Finding the strain along [001] under uniaxial stress that gives SiGe5N8 (Pm) the volume per atom we want

At what strain along [001] under uniaxial stress does the volume per atom of SiGe5N8 (Pm) reach 12.06 Å³, to within 0.01 Å³? In this example we answer that question with PBEsol calculations in VASP 6.6.1. Each calculation has to use one of the settings listed here: -0.75, 0, +0.75 and +1.5 %.

A first run at 0 % returns 12.02 Å³. With the value currently too low, we can use the fact that stretching a crystal usually gives it more volume. This points us to +0.75 %, which gives 12.06 Å³. This is near enough to 12.06 Å³, so we stop after two runs.